I sought, among 16 crystals that contain oxygen, a crystal with a density of 5.375 g/cm³ within 0.100 g/cm³. The density was computed with MACE-MPA-0 in MACE, one candidate at a time. The following table shows the mean atomic mass for each candidate, known in advance.

```
candidate   structure  mean atomic mass (u)
GaAg2BiO4       P-3m1                 69.80
MgCu2O4      I4_1/amd                 30.77
CaV4Mn3O12       Im-3                 30.03
Y4PClO4          P2/m                 48.60
Sr2CaWO6         I4/m                 49.52
HfSiGeSnO8       Imm2                 43.83
CaLaAgTeO6      F-43m                 51.05
HfO2         P4_2/nmc                 70.16
SrAl2SnO6        Imm2                 35.63
ReMoO6         P4/mmm                 47.27
Sn3O4        P4_2/mbc                 60.02
ScSn2BiO6      P4/mmm                 58.73
La5YTa2O14       C2/m                 62.24
Ta2FeO6      P4_2/mnm                 57.08
Sr2NbSnO6        I4/m                 48.29
Zr3Hf2O10      I4/mmm                 52.71
```

Earlier results for crystals that contain oxygen show that those with a higher mean atomic mass mostly have a higher density. I use this to guide the choice of the next candidate.

The search starts with Zr3Hf2O10. Its density is 7.803 g/cm³. Too high. The next choice is therefore MgCu2O4, with a lower mean atomic mass of 30.77 u. Its result is 4.213 g/cm³. A linear estimate from the last two results places the target near a mean atomic mass of 37.87 u. The closest remaining candidate is SrAl2SnO6 (35.63 u), which gives 5.427 g/cm³. This is the crystal I was looking for, so the search ends here, after three runs.